This search looks for the pressure that gives InCuO (C2/c) a lattice parameter c of 10.4513 Å, within 0.0300 Å. All runs use r2SCAN in VASP. Calculations can be done for 0, 2.5, 5 and 10 GPa and for no other settings.

Starting point: 2.5 GPa. Result: 10.2480 Å.
Below target. With one point the trend is unknown, so 10 GPa is tried next. Result: 10.7747 Å.
Drawing a straight line through the two latest runs points to about 5.4 GPa. So the next run is at 5 GPa, which gives 10.4444 Å.
The target was 10.4513 Å. This result is within the tolerance. No further runs are needed.